The question is what pressure brings the density of LiCl (rock salt) to 2.21 g/cm³, give or take 0.02 g/cm³. It is settled by PBE calculations in Quantum ESPRESSO. No setting other than 0, 2.5, 5 and 7.5 GPa can be run.

A first run is made at 0 GPa. It gives 2.06 g/cm³. The value so far is too low. Since pressure raises the density, the next setting is 5 GPa, on the side this points to. It gives 2.33 g/cm³. A straight line through the two latest points meets the target at roughly 2.8 GPa. Next is 2.5 GPa, the nearest available, giving 2.21 g/cm³. This lies close enough to the target of 2.21 g/cm³, and the search stops after three runs.